Suppose we need the in-plane stress of MgZnO2 (Pmn2_1) to be -4.3 GPa, to within 0.4 GPa. At which biaxial strain in the (001) plane does that happen? Calculations with PBEsol in VASP 6.6.1 can tell us. For this question, the allowed settings are -2, -1, +1 and +2 %. A run at any other setting is not possible.

To begin, a run at -1 % yields -2.1 GPa. So far the value is too high. Since more stretching needs more tensile stress, the next setting should lie on the side this points to, so we try -2 %. It gives -4.3 GPa. We are now within the tolerance, which ends the search after two runs.